# Locating a target band gap for MgZnO2 (R3m) by varying the share of Mg replaced by Cd

Calculations with GPAW, using PBEsol, are employed to determine the share of Mg replaced by Cd at which the band gap of MgZnO2 (R3m) equals 0.26 eV to within 0.10 eV. Calculations are, however, available only at 0, 33.3, 66.7 and 100 %, so the answer must be drawn from these settings alone.

A first calculation at 100 % produces 0.00 eV.

66.7 % is taken next, because the first run, made at the outermost setting, returned a value that was too low and so left only one direction open. The value at 66.7 % is 0.48 eV.

Between the neighbouring settings 66.7 % and 100 % the result passes through the target of 0.26 eV, but neither setting brings it within the tolerance. The nearest result is that of 66.7 %, namely 0.48 eV. Interpolating linearly, the target would be reached at approximately 82 %.